**Control of Fermi velocity in Ti (hcp) by shear strain between [0001] and [1-100]**

Using PBE in FLEUR, runs at several settings of the shear strain between [0001] and [1-100] are made until the Fermi velocity of Ti (hcp) lies within 0.005 ×10⁵ m/s of 2.682 ×10⁵ m/s. All calculations start from structures relaxed with PBEsol. Calculations are available only at 0, +1.8, +3.6 and +5.4 %.

We start at 0 %, which gives 2.775 ×10⁵ m/s.

The value from the first run, at the end of the range, is too high. The search therefore continues on the one remaining side with +1.8 %, which yields 2.729 ×10⁵ m/s.

A linear estimate from the last two runs places the target near +3.6 %. The closest setting that can be run is +3.6 %, and it gives 2.693 ×10⁵ m/s.

The last step went in the right direction but not far enough, so the next run is at +5.4 %. It gives 2.668 ×10⁵ m/s.

The search ends without a match. Settings +3.6 % and +5.4 % are neighbours and bracket 2.682 ×10⁵ m/s, yet both results fall outside the tolerance. The nearest result is 2.693 ×10⁵ m/s, from +3.6 %, and a straight line between the two gives the target at roughly +4.4 %.